The question is at which biaxial strain in the (001) plane the density of RuAs2 (Pnnm) reaches 7.932 g/cm³, within 0.010 g/cm³. I answer it with MACE-MPA-0 calculations in MACE. The settings open to me are 0, +0.8, +1.6 and +2.4 %. Nothing in between can be run.

A first calculation at 0 % yields 8.123 g/cm³.

Status: the value is too high. From physics, stretching a crystal usually lowers its density. I therefore ran +1.6 % next, which returned 7.927 g/cm³.

This is close enough to the target of 7.932 g/cm³, and the search ends after two runs.